We search for the biaxial strain in the (001) plane at which the band gap of SiC3 (P-4m2) reaches 1.504 eV within 0.030 eV, using PBEsol calculations in Quantum ESPRESSO. The available settings are limited to -2, -1, 0, +1 and +2 %.

We start at 0 % and obtain 1.150 eV. Since one run alone does not reveal the direction and the value is too low, we try +2 % next and obtain 1.487 eV. The search therefore ends after two runs, since the result falls within the tolerance.